Selection of a candidate from crystals that contain tin on the basis of density

We sought, among 10 crystals that contain tin, a crystal with a density of 7.1 g/cm³, within 0.1 g/cm³. The density was calculated for one candidate at a time with PBE+D3(BJ) in VASP.

The table below lists the candidates together with their mean atomic mass, which is known in advance.

| candidate | mean atomic mass (u) |
|---|---|
| MgSnO2 (I4mm) | 43.75 |
| PtSn2Se6 (R-3) | 100.70 |
| TiSn3Se8 (P2/m) | 86.31 |
| MgSn5O6 (P4mm) | 59.49 |
| CdSnO2 (P2_1/m) | 65.78 |
| Mg2SnBr6 (C2/m) | 71.86 |
| GeSn3O8 (P2/m) | 46.40 |
| VSn3S8 (P2/m) | 55.30 |
| TiSnSe4 (P3m1) | 80.41 |
| PtSnS4 (P3m1) | 73.67 |

For crystals that contain tin, earlier calculations indicate that the density is mostly higher where the mean atomic mass is higher. This relation informed the order in which candidates were examined. The calculation for CdSnO2, the first candidate, gives 6.4 g/cm³. The result is under the target, so we moved to TiSnSe4, a crystal with a higher mean atomic mass (80.41 u). Its value is 5.7 g/cm³. That TiSnSe4 lies further from the target than expected shows that the mean atomic mass is not all that matters. As the result falls short of the target, we turned to PtSn2Se6, whose mean atomic mass is higher (100.70 u). The calculated value is 7.1 g/cm³. Its value matches the target of 7.1 g/cm³ within the tolerance, so this is the crystal being looked for.